Sifting through crystals of space group I-42m for a given formation energy

Which of 8 crystals of space group I-42m has a formation energy of -0.363 eV/atom, within 0.050 eV/atom? Calculations with PBEsol in GPAW, one candidate at a time, can find out.

Previous calculations supply the volume per atom for all of the candidates, collected here.

| candidate | volume per atom (Å³) |
|---|---|
| NaAg2SbTe4 | 34.10 |
| CoAg2SnS4 | 21.50 |
| KScNb2O6 | 11.90 |
| ZnAg2SnTe4 | 31.02 |
| Hf3TiS8 | 19.60 |
| MgAg2SnSe4 | 26.74 |
| NaAlCd2Te4 | 33.78 |
| InCd2CuS4 | 22.64 |

Among crystals of space group I-42m, a larger volume per atom has mostly gone together with a higher formation energy in earlier results, and that pattern guides the search.

The search starts with Hf3TiS8, which gives -1.316 eV/atom.

Since the value is below the target, MgAg2SnSe4 follows, its volume per atom of 26.74 Å³ being larger. It returns -0.440 eV/atom.

Below the target, then. Next in line is ZnAg2SnTe4, chosen for its larger volume per atom of 31.02 Å³, and it gives -0.151 eV/atom.

After three runs, the search ends without a match. Judging by the results so far and the rule that steered the search, the crystal being sought should have a volume per atom between 26.74 Å³ and 31.02 Å³, yet none of the untried candidates falls in that range. The nearest result came from MgAg2SnSe4, at -0.440 eV/atom.